**Matching a target minimum direct gap within a set of crystals that contain gallium**

Out of 13 crystals that contain gallium, which one has a minimum direct gap of 1.410 eV, to within 0.100 eV? I calculated the candidates one by one with LAK in VASP. For the structures themselves, a relaxation with PBEsol was done first, and these calculations start from it.

As a guide, the mean atomic mass of all candidates is listed here.

| candidate | mean atomic mass (u) |
|---|---|
| Y6ScGaN8 (P2/m) | 48 |
| NbGaC2 (P6_3mc) | 47 |
| AlGa2InSe6 (Cm) | 76 |
| Sc2AlGaO6 (Cm) | 28 |
| AlGaInSb3 (Imm2) | 96 |
| AlGaIn2Sb4 (R3m) | 102 |
| AlGaInN3 (P3m1) | 42 |
| YGa2InO6 (R3) | 44 |
| GaIn2P3 (P3m1) | 65 |
| GaP (R-3m) | 50 |
| Y2Sc2GaN5 (Cm) | 41 |
| GaSb2N3 (Cm) | 59 |
| Ga3Sb2As (Imm2) | 88 |

Earlier results show that, for crystals that contain gallium, those with a higher mean atomic mass mostly have a smaller minimum direct gap. The choice of candidates follows this.

I started with YGa2InO6, whose minimum direct gap comes out as 3.613 eV. That is too high, so the next candidate should have a higher mean atomic mass: Ga3Sb2As, with 88 u. It gives 0.665 eV. Fitting a straight line to the last two results suggests a mean atomic mass of about 77 u. Among the remaining candidates, AlGa2InSe6 (76 u) is nearest, and it gives 1.428 eV. With this result the crystal counts as a match for 1.410 eV, and no further candidates need to be checked.